### Tuning the mean nearest-neighbour distance of Ni2SiGe (Pmm2) by biaxial strain in the (001) plane

This search concerns Ni2SiGe (Pmm2): which biaxial strain in the (001) plane gives a mean nearest-neighbour distance of 2.31 Å, within 0.01 Å? Each run is a PBEsol calculation in GPAW. The settings available for the runs are -1, 0, +1 and +2 %, and no others.

The first run, at 0 %, gives 2.34 Å. That is too high. One run does not show which way to go, so a second run follows at +1 %. It gives 2.33 Å. Right direction, but still short. Going on to +2 % gives 2.31 Å. The value lies within the tolerance of the target, so no further runs are needed.